### Minimum direct gap screening across crystals that contain oxygen

Which of these 11 crystals that contain oxygen reaches a minimum direct gap of 5.136 eV, to within 0.100 eV? Candidates were calculated one by one, LDA in CP2K. Structures were not relaxed at this level but taken from a PBEsol relaxation. Known beforehand for each candidate is its mean atomic mass:

```json
[
  {"candidate": "LaYSc2O6 (Cm)", "mean atomic mass (u)": 41},
  {"candidate": "Mg2Zn3O5 (I-4m2)", "mean atomic mass (u)": 32},
  {"candidate": "Zn3SnO4 (Cm)", "mean atomic mass (u)": 47},
  {"candidate": "ZnSiO3 (Ibam)", "mean atomic mass (u)": 28},
  {"candidate": "MgAl2O4 (spinel)", "mean atomic mass (u)": 20},
  {"candidate": "Ca3AsPO8 (R3m)", "mean atomic mass (u)": 27},
  {"candidate": "NaLaTi2O6 (I-42m)", "mean atomic mass (u)": 35},
  {"candidate": "Mg2GeS2O2 (Cm)", "mean atomic mass (u)": 31},
  {"candidate": "GeSn3O8 (C2/m)", "mean atomic mass (u)": 46},
  {"candidate": "ScIn3O6 (R3)", "mean atomic mass (u)": 49},
  {"candidate": "Mg2SiO4 (Pnma)", "mean atomic mass (u)": 20}
]
```

Earlier results for crystals that contain oxygen show that those with a higher mean atomic mass mostly have a smaller minimum direct gap. That guides the choice here.

1. First candidate: Zn3SnO4, with a minimum direct gap of 1.417 eV.
2. Too low. Moving to a lower mean atomic mass, I ran MgAl2O4 (mean atomic mass 20 u) and got 5.117 eV.

That is close enough to 5.136 eV to be within the tolerance, so this crystal is the one sought.